Among 11 crystals that contain zinc, we want one with a volume per atom of 15.27 Å³, give or take 0.70 Å³. The calculations use r2SCAN in VASP and treat one candidate per run. Each candidate's mean atomic mass is known in advance. The values are:

| candidate | mean atomic mass (u) |
|---|---|
| MgZn2SeS2 (I-4m2) | 49.7 |
| Zn4Si3GeN8 (P-4) | 33.2 |
| ZnHg5Te6 (P31m) | 152.8 |
| Zn2Pb2As3P (C2) | 100.1 |
| CaZnCu4 (Cmmm) | 59.9 |
| Zn2SiSnAs4 (I-4) | 72.2 |
| Na6ZnSb2 (C2/m) | 49.6 |
| Hf4ZnCdO10 (Amm2) | 65.7 |
| Cu2ZnSnS4 (Pmn2_1) | 54.9 |
| ZnAg2SiSO3 (Pc) | 48.7 |
| Mg2ZnCuO4 (P4/mmm) | 30.2 |

Earlier results for crystals that contain zinc show that those with a higher mean atomic mass mostly have a larger volume per atom. This guides which candidate to try next. We start with Cu2ZnSnS4, which gives 19.82 Å³. The target lies below this result, so the search continues with Zn4Si3GeN8, which has a lower mean atomic mass of 33.2 u. It yields 10.51 Å³. A linear estimate based on the last two results points to a mean atomic mass of about 44.3 u. The nearest candidate still available is ZnAg2SiSO3, with 48.7 u. It gives 14.57 Å³. This crystal therefore meets the target of 15.27 Å³, and the search is complete after three runs.